For Al5Cu (Pmmn), the question is what pressure gives a density of 3.81 g/cm³, within 0.01 g/cm³. Runs at different settings were calculated in LAMMPS with EAM. No settings other than 0, 1.5, 3 and 4.5 GPa can be used in the calculations.

The value at 0 GPa, the first setting tried, is 3.72 g/cm³.

The current result is too low. From physics it is known that pressure raises the density. Following this, the next run used 3 GPa and gave 3.81 g/cm³.

This is within the tolerance of the target, so the search ends here.